We want to find the biaxial strain in the (001) plane at which Fe2Co2NiPt (P4mm) has a volume per atom of 12.37 Å³, to within 0.01 Å³, using PBE calculations in VASP. Calculations are available only at the following settings: 0, +1.2, +2.4 and +3.6 %.

The search opens with a run at 0 %, which gives 12.12 Å³.

With the result too low, we can rely on a simple physical fact: stretching a crystal usually gives it more volume. The setting that this suggests next is +2.4 %, and it gives 12.28 Å³.

The last two runs, joined by a straight line, suggest about +3.7 %. We therefore try +3.6 %, the nearest available setting, which gives 12.37 Å³.

This is within the tolerance, so the search ends here after three runs.